Matching the band gap of V2MnCoAs2 (R3m) to a target through the biaxial strain in the (11-20) plane

Using the unnamed code and HSEsol, we sought the biaxial strain in the (11-20) plane at which the band gap of V2MnCoAs2 (R3m) comes to 1.002 eV, with a tolerance of 0.010 eV. The geometries come from an earlier PBE relaxation. The calculations are limited to -4.5, -3, -1.5 and 0 %.

A first calculation at 0 % yields 1.124 eV. With the first run at an extreme setting and its value too high, the search can only continue to one side. -1.5 % gives 1.071 eV. From a straight line through the last two runs, the estimate is -3.5 %. The run at -3 %, nearest to it, gives 1.001 eV. The target, 1.002 eV, is met within tolerance, and the search ends.

The full sequence of runs is given below.

| strain (%) | band gap (eV) |
|---|---|
| 0 | 1.124 |
| -1.5 | 1.071 |
| -3 | 1.001 |